A band gap of 1.483 eV, within 0.200 eV, is sought among 14 crystals of three elements. The band gap of each candidate is obtained separately from a PBE+D3+SOC calculation in GPAW 26.7.0. The geometries are taken from an earlier relaxation carried out with PBEsol. The following table lists the candidates with the mean atomic mass of each, taken as known.

```
candidate	structure	mean atomic mass (u)
Ga4As3P	Cm	66.83
Ga2SbAs	P-4m2	84.03
Cd2SeS	P3m1	83.96
GaAlN2	P3m1	31.18
LaOF	P4/nmm	57.97
GaAlAs2	P3m1	61.64
Ga2AsP	P-4m2	61.34
CdSiAs2	I-42d	72.58
Zn2SeS	P3m1	60.45
GaAlP2	P3m1	39.66
SrBrF	P4/nmm	62.17
LaOF	half-Heusler	57.97
MgAuSn	half-Heusler	113.33
Al2Cu3Ag3	R-3m	71.03
```

For crystals of three elements, earlier calculations indicate that where the mean atomic mass is higher, the band gap is mostly smaller. This trend steers the search. The crystal GaAlN2 comes first, and its band gap turns out to be 2.953 eV. As the result is too high, the search moves to a higher mean atomic mass and takes GaAlP2 (39.66 u), which comes out at 1.515 eV. This meets the target of 1.483 eV within the tolerance, so this crystal is the match, after two runs.